**Finding the biaxial strain in the plane normal to [001] at which TlSe (I4/mcm) reaches a target pressure**

At which biaxial strain in the plane normal to [001] does the pressure of TlSe (I4/mcm) reach 0.9 GPa, within 0.1 GPa? We answer this with PBEsol calculations in the unnamed code. The available settings are -4.19, -2.49, -1.77 and +0.69 %. Runs at any other setting are not possible.

The first run, at -4.19 %, gives 1.6 GPa.
From physics we know that stretching a crystal lowers the pressure in it. The current value is too high, so we move to -2.49 %. The result is 0.9 GPa.
The value matches 0.9 GPa within the tolerance, and no further run is needed.